# Finding a crystal of a chosen formation energy among crystals that contain vanadium

The 11 candidates are crystals that contain vanadium, and the aim is a formation energy of −2.592 eV/atom within 0.100 eV/atom. Calculations use PBE in CP2K, one candidate per run. The candidates and their mean nearest-neighbour distance, taken from earlier calculations:

```
candidate,mean nearest-neighbour distance (Å)
VMoN2 (P4/mmm),2.1233
Ca2VGaO6 (P2_1/c),1.9812
VW3Si4Ge4 (Imm2),2.6263
TiNbV2N4 (P3m1),2.0065
Ta2VSi6 (C222),2.5349
TaVS8 (P422),2.2618
VO2 (I4_1/amd),1.9286
Ti3V3GaGe (R3),2.5260
TaVSi2 (R-3m),2.4798
Hf2VN3 (P-3m1),2.1850
Hf3VO8 (Cm),1.9339
```

Earlier results for crystals that contain vanadium show that those with a larger mean nearest-neighbour distance mostly have a higher formation energy. This was used to guide the choice.

The search starts with Hf3VO8, for which a formation energy of −3.259 eV/atom is obtained. Below target, so the next candidate has a larger mean nearest-neighbour distance: VMoN2 at 2.1233 Å, giving −0.541 eV/atom. A straight line through the last two points meets the target at a mean nearest-neighbour distance of about 1.9804 Å. Ca2VGaO6 is taken as nearest, at 1.9812 Å, and gives −2.466 eV/atom. The search is closed with no result. The results and the guiding rule place the mean nearest-neighbour distance of the wanted crystal between 1.9339 Å and 1.9812 Å. None of the candidates not yet tried has a mean nearest-neighbour distance in that range. The closest was Ca2VGaO6, with −2.466 eV/atom.